For Nb6C5 (C2/m), the strain along [100] under uniaxial stress is varied until the density reaches 7.694 g/cm³ within 0.010 g/cm³. Each run is a PBE calculation in Quantum ESPRESSO. At present, the runs are limited to -2.4, -1.2, 0, +1.2 and +2.4 %.

At +2.4 %, the starting run gives 7.519 g/cm³. It is known that stretching a crystal usually lowers its density. With the current value too low, the next setting is 0 %, and it gives 7.618 g/cm³.

By a linear estimate from the last two runs, the target lies at about -1.8 %. Running at -2.4 %, the nearest available setting, gives 7.714 g/cm³. With the target somewhere between -2.4 % and 0 %, the next choice is -1.2 %, which gives 7.666 g/cm³. Although the target of 7.694 g/cm³ lies between the results for -2.4 % and -1.2 %, no available setting reaches it within the tolerance. These two settings are neighbours. The closest result belongs to -2.4 %, at 7.714 g/cm³, and interpolating linearly gives about -1.9 % for the target.

The table below lists every run described above, in the order in which they were made.

```
strain (%)  density (g/cm³)
2.4                   7.519
0                     7.618
-2.4                  7.714
-1.2                  7.666
```